# Choice of the biaxial strain in the (111) plane for a prescribed density of MgTe2 (Pa-3)

For MgTe2 (Pa-3), the biaxial strain in the (111) plane required for a density of 5.518 g/cm³ within 0.010 g/cm³ is located by successive PET-OMat-S+D3(BJ) runs in UPET 0.3.1. Calculations are available only at the following settings: -1.5, -0.75, 0, +0.75 and +1.5 %.

An initial run at +1.5 % gives 5.352 g/cm³.

The result so far is too low. Given that stretching a crystal usually lowers its density, +0.75 % is chosen next and yields 5.402 g/cm³.

Taking the last two results as linear gives about -0.99 % for the target. The nearest available setting is -0.75 %, with 5.511 g/cm³.

With this result inside the tolerance, the search concludes after three runs.